# Matching a wanted band gap across crystals of three elements

Goal: a band gap of 2.01 eV, within 0.10 eV, among 10 crystals of three elements. Candidates are calculated singly with PBEsol+D3(BJ) in PySCF 2.15.1. Before these calculations, all structures were relaxed with a different method, PBE+D3(BJ).

Known values of the mean atomic mass for the candidates are listed here.

```
candidate        mean atomic mass (u)
Zn2BrCl3 (P3m1)                    53
SnSeS (P2/m)                       77
Al2SeS (P3m1)                      41
As4Se3S3 (Cm)                      63
Sn2SeS3 (P3m1)                     69
Cd2BrCl3 (P3m1)                    69
CaH2O2 (P-3m1)                     15
GaInSe2 (R3m)                      86
BiSbI6 (R3)                       137
AlBN2 (P-3m1)                      16
```

Guide for the search: in earlier results for crystals of three elements, a higher mean atomic mass mostly came with a smaller band gap.

The first candidate is Sn2SeS3, with a band gap of 0.51 eV. The result is too low. With a lower mean atomic mass of 16 u, AlBN2 is next and gives 2.03 eV. This is the crystal sought. It was found after two runs.